Of 14 films with (010) faces, one was sought with a minimum direct gap of 0.42 eV, within 0.10 eV. The minimum direct gap was calculated candidate by candidate, using PBEsol in the unnamed code. For each candidate the mean nearest-neighbour distance had been calculated before. The table gives these values.

```
candidate        crystal structure    film  mean nearest-neighbour distance (Å)
GeSn4Te2S3(010)                R3m   6.2 Å                                2.616
SrAgBiSe3(010)              P2_1/m   8.4 Å                                2.710
SrSO3(010)                  P2_1/m  15.7 Å                                1.740
ScAlIn2N4(010)                  Cm   8.5 Å                                1.968
RuAs2(010)                    Pnnm  12.3 Å                                2.403
ZnCdTe2(010)                    Cm   6.6 Å                                2.641
SrZnO2(010)                   Pnma   5.0 Å                                1.993
KClO3(010)                  P2_1/m   8.4 Å                                1.737
ScAl2InO6(010)              P2_1/c   7.7 Å                                1.805
Na5LiC6(010)                  Imm2  18.2 Å                                1.880
Al2GaAsP2(010)                Imm2   3.9 Å                                2.313
GaIn3As4(010)                   Cm   8.5 Å                                2.534
AlGaIn3P5(010)                  Cm   8.1 Å                                2.401
AlIn2P3(010)                  Imm2  18.2 Å                                2.423
```

The next candidate was chosen using earlier results for films with (010) faces, in which a larger mean nearest-neighbour distance mostly came with a smaller minimum direct gap.

The first crystal calculated was Na5LiC6(010), with a result of 3.20 eV. Result too high. Moved to a larger mean nearest-neighbour distance with GeSn4Te2S3(010) (2.616 Å): 0.50 eV. The value fell within the tolerance, so the search ended with this crystal.